I am looking for a crystal among 10 crystals of space group I-4 that contain oxygen whose mean nearest-neighbour distance is 1.876 Å, give or take 0.020 Å. Each candidate is calculated separately with MACE-MPA-0 in MACE 0.3.16. The mean atomic mass is already known for every candidate and is listed below.

| candidate | mean atomic mass (u) |
|---|---|
| Cu4SiSnO8 | 37.78 |
| BAsO4 | 24.95 |
| SrCaHfIrO6 | 59.44 |
| ZrHfNbGeO8 | 46.94 |
| LiLaZrHfO6 | 51.16 |
| KLaZrHfO6 | 54.37 |
| ZrHfSi2O8 | 37.82 |
| NaLaZrHfO6 | 52.76 |
| Cr2AgBiO8 | 45.74 |
| Cd4SiGeO8 | 48.45 |

My choice follows a trend from earlier results for crystals of space group I-4 that contain oxygen: a higher mean atomic mass mostly means a larger mean nearest-neighbour distance. For SrCaHfIrO6, the first candidate, I get 2.127 Å. Since the result is above the target, I picked a crystal with a lower mean atomic mass: Cd4SiGeO8, at 48.45 u. It gives 1.865 Å. That is within tolerance of the target, so this is the crystal the search was for.